# Search over pressure for a set volume per atom in ZnSbAsO (P4/nmm)

This brief seeks the pressure that brings the volume per atom of ZnSbAsO (P4/nmm) to 15.2 Å³ within 0.1 Å³, using r2SCAN in VASP. Only the following settings can be calculated: 0, 3, 6 and 12 GPa.

At 0 GPa, the first result is 17.0 Å³. The value so far is too high. Since pressure lowers the volume per atom, the next setting is 3 GPa, which gives 16.5 Å³.

A linear estimate from the last two runs puts the target near 10.8 GPa. The closest setting available, 12 GPa, gives 15.2 Å³. The run at 12 GPa gives 15.2 Å³, which meets the target of 15.2 Å³.